Calculations with PBE, run in VASP, can tell us at which pressure the lattice parameter c of Sr2ZrNbO6 (P4/mmm) comes to 8.127 Å, within a tolerance of 0.006 Å. The calculations can only be carried out at a fixed set of settings, namely 0, 2, 4 and 8 GPa.

The first run, at 0 GPa, gives 8.249 Å. The value so far is too high. Since pressure usually shortens the lattice parameters, the next setting to try is 2 GPa, on the side this points to. It gives 8.216 Å.

A linear estimate from the last two runs puts the target near 7.4 GPa. The nearest setting we can use is 8 GPa, and it yields 8.127 Å. The target of 8.127 Å has now been reached closely enough, and the search finishes after three runs.